We want the biaxial strain in the (001) plane at which LaPd2As2 (I4/mmm) has a volume per atom of 19.46 Å³, to within 0.03 Å³. The runs below use PBEsol in VASP. Only the settings 0, +1.5, +3 and +4.5 % can be used here, so any value in between has to be judged from these runs.

A first calculation at 0 % returns 19.02 Å³. At this point the result is too low. It is known that stretching a crystal usually gives it more volume. Following that, the next run uses +3 %, and the value there is 19.48 Å³. This falls inside the tolerance, so no further runs are needed. In total the search took two runs. Exactly 19.46 Å³ corresponds, by interpolation between the runs, to about +2.87 %.